The biaxial strain in the (001) plane at which Co2NiRuSi8 (Cmmm) reaches a target density

The question here is which biaxial strain in the (001) plane gives Co2NiRuSi8 (Cmmm) a density of 5.37 g/cm³, to within 0.01 g/cm³. Calculations with PBEsol, run in VASP, are used to answer it. Calculations are available only at the following settings: -2, -1, 0, +1 and +2 %.

The first run, at 0 %, gives 5.28 g/cm³.

The present result is too low, and stretching a crystal usually lowers its density. This points to -2 % as the next setting. There the value comes out at 5.39 g/cm³.

The runs at -2 % and 0 % fall on either side of the target, so we try -1 % between them and obtain 5.34 g/cm³.

Settings -2 % and -1 % are adjacent, and their results enclose the target of 5.37 g/cm³. Both miss it by more than the tolerance. The best available choice is -2 %, which gives 5.39 g/cm³. A straight line between the two points crosses the target near -1.6 %.